Our target is a volume per atom of 21.40 Å³ for InAg2Sn (P-6m2), with a tolerance of 0.01 Å³. The setting we vary is the strain along [0001] under uniaxial stress, and each run uses PET-MAD-S 1.6 in UPET. The available settings are -1.5, -0.75, 0, +0.75 and +1.5 %. Calculations at any other setting cannot be requested.

The first run, at 0 %, gives 21.33 Å³.
So far the result is too low, and stretching a crystal usually gives it more volume. The search therefore moves to +0.75 %, on the side that corrects this, and obtains 21.36 Å³.
The linear estimate from the last two runs is about +1.75 %, so the next run is at +1.5 %, the nearest available setting. It gives 21.40 Å³.
With that, the target is reached within the tolerance and the workflow stops.